# Searching films with (110) faces for a target minimum direct gap

The aim was to find, among 9 films with (110) faces, a crystal whose minimum direct gap equals 2.2 eV to within 0.1 eV. Each candidate was calculated in turn using PBEsol+D3(BJ) in SIESTA.

The mean nearest-neighbour distance of each candidate, as obtained in earlier calculations, appears in the table below.

```
candidate,crystal structure,film,mean nearest-neighbour distance (Å)
In2SbAs(110),–,"9 Å, As at the surface",2.71
MgZnO2(110),P4/mmm,12.7 Å,2.10
In2SbP(110),–,"9 Å, P at the surface",2.64
ZnO(110),rock salt,12.1 Å,2.07
HgS(110),zinc blende,4.2 Å,2.47
MgO(110),rock salt,6.0 Å,2.01
InSb(110),–,"9 Å, Sb at the surface",2.82
ZnSe(110),zinc blende,8.0 Å,2.42
CaSO4(110),F-43m,6.0 Å,1.62
```

Among films with (110) faces, earlier results show that a larger mean nearest-neighbour distance generally goes with a smaller minimum direct gap. This trend guided the choice of candidates.

1. The first candidate, In2SbP(110), gave a minimum direct gap of 0.6 eV.
2. The result lies below the target. The next candidate, ZnSe(110), has a smaller mean nearest-neighbour distance (2.42 Å) and gave 2.1 eV.

This crystal thus satisfies the target of 2.2 eV and concludes the search.